Memo: which of the crystals of two elements meets the wanted maximum zone-centre phonon frequency without LO shift

Out of 11 crystals of two elements, I want one whose maximum zone-centre phonon frequency without LO shift comes to 359.63 cm⁻¹ within 20.00 cm⁻¹. The calculations use AM05 in SIESTA, and I do them for one candidate at a time.

I start from the mean atomic mass, which is available for all candidates:

```
candidate     structure  mean atomic mass (u)
AlN            wurtzite                    20
TaC           rock salt                    96
InSb           wurtzite                   118
ZnPt3        Cu3Au type                   163
AlCo          CsCl type                    43
AlRh2            I4/mmm                    78
Hf2Ag            I4/mmm                   155
Si3Sn               R3m                    51
NbMo          CsCl type                    94
SiC                R-3m                    20
Mg2Pb      antifluorite                    85
```

Earlier results for crystals of two elements show that those with a higher mean atomic mass mostly have a lower maximum zone-centre phonon frequency without LO shift. This relation guides the choice among the candidates. I began with Hf2Ag. Its maximum zone-centre phonon frequency without LO shift comes out as 162.54 cm⁻¹. Below the target, so next comes InSb, whose mean atomic mass is lower at 118 u. It gives 179.30 cm⁻¹. The value lies below the target, which points to a lower mean atomic mass. The next candidate is AlRh2, with 78 u, and it yields 355.50 cm⁻¹. The result meets the target value 359.63 cm⁻¹, so this is the crystal I was looking for.